Among 10 crystals of space group Pnnm, we looked for one with a volume per atom of 20.5 Å³, within 0.4 Å³. The volume per atom was calculated with CHGNet 0.3.0 in the chgnet package, candidate by candidate.

Each candidate came with a known mean atomic mass, shown below.

| candidate | mean atomic mass (u) |
|---|---|
| CuAuSn2 | 124.48 |
| NiSb2 | 100.74 |
| Fe2C | 41.23 |
| RuP2 | 54.34 |
| CoNiAs2 | 66.87 |
| PtGe2 | 113.45 |
| PtSi2 | 83.75 |
| LaAuO2 | 91.97 |
| AlGaCu2O4 | 35.97 |
| RuSe2 | 86.34 |

Earlier results for crystals of space group Pnnm showed a pattern. Those with a higher mean atomic mass mostly had a larger volume per atom. This guided the choice.

A first calculation on PtSi2 gave a volume per atom of 16.2 Å³.

That was too low. So a crystal with a higher mean atomic mass came next: PtGe2, with 113.45 u. It gave 18.4 Å³.

The value fell short, so we moved to a higher mean atomic mass. CuAuSn2, at 124.48 u, gave 21.6 Å³.

The search ended without a match. The results so far and the search rule put the wanted mean atomic mass between 113.45 u and 124.48 u. No untried candidate lay in that range. The closest result was that of CuAuSn2, at 21.6 Å³.